Reaching a target volume per atom in Ta5Al2C3 (R-3m) by adjusting the pressure

Which pressure gives Ta5Al2C3 (R-3m) a volume per atom of 12.869 Å³, within 0.040 Å³? Calculations with r2SCAN, carried out in VASP, settle this. No settings other than 0, 4, 8 and 16 GPa can be run.

At 8 GPa, the first calculation gives 13.225 Å³.

The value so far is too high. It is known that pressure lowers the volume per atom. The next run therefore uses 16 GPa, which gives 12.845 Å³.

This lies within the tolerance of the target, and the search ends.